Worked exercise: using PBEsol in VASP, determine the pressure for which the lattice parameter c of MgHf2O5 (Cmcm) equals 10.22 Å to within 0.01 Å. The settings at which a run can be made are 0, 2.5, 5 and 7.5 GPa, and none besides.

We begin at 0 GPa and obtain 10.36 Å. As the current value is too high and pressure usually shortens the lattice parameters, the search moves to 5 GPa. This gives 10.23 Å. We are within the tolerance, so the search is complete.